### Selection among crystals that contain copper by mean nearest-neighbour distance

Objective: identify which of 12 crystals that contain copper has a mean nearest-neighbour distance of 2.7884 Å, within 0.0200 Å. The mean nearest-neighbour distance is calculated with PBE in Quantum ESPRESSO, one candidate at a time. The candidates and their known mean atomic mass values are as follows.

| candidate | structure | mean atomic mass (u) |
|---|---|---|
| CrCuF4 | Cmmm | 31.9 |
| CuPt7 | Fm-3m | 178.6 |
| Ni4CuAgSn2 | R-3m | 80.5 |
| InCu | P-3m1 | 89.2 |
| NiCu | C2/m | 61.1 |
| CoCuAg | P3m1 | 76.8 |
| Cs2CuAgO2 | C2/m | 78.2 |
| Al3Cu | Cu3Au type | 36.1 |
| CuBiS2 | P4/mmm | 84.2 |
| Cu2Pb | I4/mmm | 111.4 |
| MgCuAs | P4/nmm | 54.3 |
| CuRh3 | Pmmm | 93.1 |

Among crystals that contain copper, mean atomic mass and mean nearest-neighbour distance mostly rise together in earlier results: a higher mean atomic mass goes with a larger mean nearest-neighbour distance. The search uses this.

Ni4CuAgSn2 is calculated first. Its mean nearest-neighbour distance is 2.5698 Å.

The last value is too low. Moving to a higher mean atomic mass, the next candidate is Cu2Pb, with 111.4 u. It gives 2.6685 Å.

Since the value falls short of the target, CuPt7 is chosen next for its higher mean atomic mass of 178.6 u. Result: 2.7780 Å.

This crystal meets the target of 2.7884 Å within tolerance. The search ends after three runs.